## How to screen crystals that contain boron for a target elastic constant C13

Here we look for a crystal with an elastic constant C13 of 29.71 GPa, within 4.00 GPa, among 9 crystals that contain boron. One candidate at a time is calculated with PET-MAD-S 1.6 using UPET. Here is the formation energy of every candidate, taken from earlier calculations:

| candidate | structure | formation energy (eV/atom) |
|---|---|---|
| In4BSb2P3 | R3m | 0.08 |
| ZrBN2Cl | I-4m2 | -1.38 |
| InB2Sb2As | I-4m2 | 0.23 |
| GePbB12 | P4/mmm | 0.22 |
| B4Sb2AsP | P-42m | 0.10 |
| NbB2 | P6/mmm | -0.78 |
| MoB2 | P6/mmm | -0.28 |
| AlBSbP | P3m1 | -0.15 |
| Ga2InB2As5 | I-4m2 | -0.08 |

Here a trend helps: among crystals that contain boron, a higher formation energy mostly goes with a lower elastic constant C13, according to earlier results. This guides which candidate to try next.

The first candidate is MoB2, and its elastic constant C13 comes out as 153.15 GPa. Because the result is too high, we choose InB2Sb2As, whose formation energy of 0.23 eV/atom is higher. Its result is 27.31 GPa. This crystal matches the target, which ends the search after two runs.